# Which pressure gives BaTe (rock salt) the wanted volume per atom

Question: which pressure brings the volume per atom of BaTe (rock salt) to 38.4 Å³, within 0.6 Å³? Method: PBE in the unnamed plane-wave code. Runs are available only at -2, -1, 0, 0.3, 0.7, 1.5, 3, 5, 7.5 and 10 GPa.

The search starts at -1 GPa. The result there is 45.8 Å³. The value so far is too high. It is known that pressure lowers the volume per atom. The next setting is therefore 1.5 GPa. It gives 42.0 Å³. A linear estimate from the last two runs puts the target near 3.87 GPa. The run is made at 3 GPa, the closest available setting. The result is 40.4 Å³. By a straight line through the last two results, the target lies at about 4.87 GPa. 5 GPa is the nearest setting that can be used. It gives 38.6 Å³. This lies close enough to the target of 38.4 Å³. The search stops after four runs.